Calculations with r2SCAN in VASP were used to determine the share of Sn replaced by Si for which SnO2 (Pbcn) reaches a formation energy of −1.8647 eV/atom, within 0.0500 eV/atom. The available runs are restricted to 0, 25, 50, 75 and 100 %, and intermediate settings were not computed.

Starting at 50 %, we obtain −2.2676 eV/atom.
That falls short of the target. To learn which way to move, we ran a second calculation at 0 %, with a result of −1.8853 eV/atom.
With this the target of −1.8647 eV/atom is met within the tolerance, and the search is complete.